# Biaxial strain in the plane normal to [001] needed for a target shortest interatomic distance in HgTe (zinc blende)

At which biaxial strain in the plane normal to [001] does the shortest interatomic distance of HgTe (zinc blende) reach 2.771 Å, within 0.001 Å? Calculations with LDA in the unnamed code answer this. The data set covers -3, -2.5, -2, -1.5, -1, -0.5, 0, +0.5, +2, +2.5 and +3 % and no other settings.

At 0 %, the first run gives 2.787 Å. The last value was too high. It is known that stretching a crystal usually moves its atoms apart. The next run therefore uses −2.5 %, and the result is 2.774 Å.

Drawing a straight line through the last two results puts the target near −3.08 %. The closest setting we can use is −3 %. The result is 2.771 Å. This is close enough to 2.771 Å. The search is complete.

The table below lists all runs described above, in the order they were made.

```
strain (%),shortest distance (Å)
0,2.787
-2.5,2.774
-3,2.771
```